The elastic constant C44 of 11 crystals of two elements is calculated one by one with MACE-MPA-0+D3(BJ) in MACE until one comes within 3.00 GPa of 76.86 GPa. The following table lists the mean nearest-neighbour distance of each candidate, taken from earlier calculations.

| candidate | structure | mean nearest-neighbour distance (Å) |
|---|---|---|
| B2S3 | P3_121 | 1.81 |
| CaO | rock salt | 2.39 |
| CsF | rock salt | 3.01 |
| CdI2 | P4_2/nmc | 2.81 |
| RbF | rock salt | 2.82 |
| CdTe2 | Pa-3 | 2.84 |
| SnO2 | rutile | 2.07 |
| MgS | rock salt | 2.57 |
| BP | wurtzite | 1.95 |
| SrO | rock salt | 2.58 |
| KF | rock salt | 2.68 |

Since earlier results for crystals of two elements show that those with a larger mean nearest-neighbour distance mostly have a lower elastic constant C44, the mean nearest-neighbour distance of each candidate offered a guide to where its elastic constant C44 would lie. Starting with CdI2, the calculation gives 9.41 GPa. This is below the target, and BP is chosen next for its smaller mean nearest-neighbour distance of 1.95 Å. It yields 81.66 GPa. The last two results, joined by a straight line, point to a mean nearest-neighbour distance of about 2.01 Å. Running SnO2 (2.07 Å), the nearest remaining, gives 87.97 GPa. The result for SnO2 moved away from the target, against the rule of thumb, so the mean nearest-neighbour distance is not all that counts. The search continues. With the value too high, a candidate with a larger mean nearest-neighbour distance follows. CaO, whose mean nearest-neighbour distance is 2.39 Å, gives 76.61 GPa. The search ends here, as this crystal is the one that was looked for.